To find which of 11 films with (10-10) faces came to an electron affinity of 2.89 eV, within 0.07 eV, candidates were calculated singly in Quantum ESPRESSO with PBE.

Below, each candidate is listed with its band gap, taken from earlier calculations.

| candidate | crystal structure | film | band gap (eV) |
|---|---|---|---|
| MgZn3CdHgO6(10-10) | – | 10 Å, Hg at the surface | 1.244 |
| Sc2InN3(10-10) | – | 11 Å, N at the surface | 0.306 |
| NaS(10-10) | P-62m | 17.7 Å | 0.351 |
| MgO(10-10) | P6_3/mmc | 15.2 Å | 3.088 |
| Al3In3Sb2AsP3(10-10) | P31m | 18.9 Å | 0.416 |
| SiGe(10-10) | wurtzite | 6.8 Å, H-capped | 1.072 |
| Pb6SeS5(10-10) | P-3m1 | 3.7 Å | 0.955 |
| Na2LiF3(10-10) | P-3m1 | 11.0 Å | 5.079 |
| Al5GaN6(10-10) | P31m | 14.1 Å | 2.896 |
| AlN(10-10) | – | 14 Å, Al at the surface | 2.696 |
| GaIn5P6(10-10) | P31m | 12.5 Å | 1.171 |

In earlier results for films with (10-10) faces, those with a larger band gap tended to have a smaller electron affinity. Candidates were chosen with this in mind. The search began with MgO(10-10), which gave 2.18 eV. The result was too low, so a crystal with a smaller band gap was taken next: MgZn3CdHgO6(10-10), whose band gap is 1.244 eV. It gave 4.79 eV. From the last two results, a straight line gave a band gap of about 2.586 eV for the target. AlN(10-10), at 2.696 eV, was the nearest remaining crystal and gave 2.94 eV. The crystal therefore met the requirement, and the search stopped here.